I looked for the biaxial strain in its plane at which the maximum zone-centre phonon frequency without LO shift of LuYCl6 (single layer) comes to 291 cm⁻¹, within 1 cm⁻¹, using r2SCAN in the unnamed code. The available settings for runs are 0, +0.75, +1.5 and +3 %, and no others.

The first setting is 0 %. The result is 295 cm⁻¹. With the first run at the limit of the range giving a value that was too high, every remaining setting lies on one side of it. Next in line was +1.5 %, which gave 289 cm⁻¹. A linear estimate through the last two runs gives about +1.00 %. +0.75 % is the nearest setting there, with 292 cm⁻¹. That is within the tolerance of the target, so the search ends here.